The task was to determine at which biaxial strain in the (001) plane CdCoSb2S2 (Pm) has a volume per atom of 19.623 Å³ to within 0.030 Å³. I answered it with LDA runs in VASP 6.6.1. The available settings are limited to -3, -2, -1 and 0 %, and I have no runs at any other value.

Starting point: 0 %, result 19.848 Å³.
The last value was too high. Because stretching a crystal usually gives it more volume, I chose −2 % for the next run, and it gave 19.380 Å³.
From a straight line through the last two runs I expected the target near −1.0 %. The run at −1 %, the nearest setting, gave 19.613 Å³.
The result lies within the tolerance of the target, so no further runs are needed.

The following table gives each run I performed, in the order in which it was done.

```
strain (%)  volume per atom (Å³)
0                         19.848
−2                        19.380
−1                        19.613
```